The search described below seeks the pressure at which HfTiMo2 (P2/m) has a change in volume per atom of -2.4 %, within 0.1 %, with every run done with r2SCAN in VASP. Runs are available at 1.5, 3, 4.5 and 6 GPa and at no other settings, which means the setting in question can only be one of these.

A first calculation at 6 GPa yields -3.1 %. The first run sat at one end of the available settings, and its value came out too low. That left settings on one side only, so the search moved to 4.5 GPa, which gave -2.4 %. This satisfies the tolerance, and the search is complete.